In this exercise we look for the pressure at which CaSn2PbO6 (Amm2) has a minimum direct gap of 2.51 eV, within 0.03 eV. The calculations are done with PBE in VASP. Only the settings 0, 2, 4 and 8 GPa are open to calculation, so the search proceeds over this list alone.

At 8 GPa, the starting point, the result is 2.78 eV. The value from the first run, made at an extreme setting, is too high. Because no setting lies further out on that side, the search must turn toward the others, and the next run, with 4 GPa, gives 2.50 eV. The result lies within the tolerance, and the search for 2.51 eV is complete after two runs. An interpolation between the runs places the exact value of 2.51 eV at about 4.14 GPa.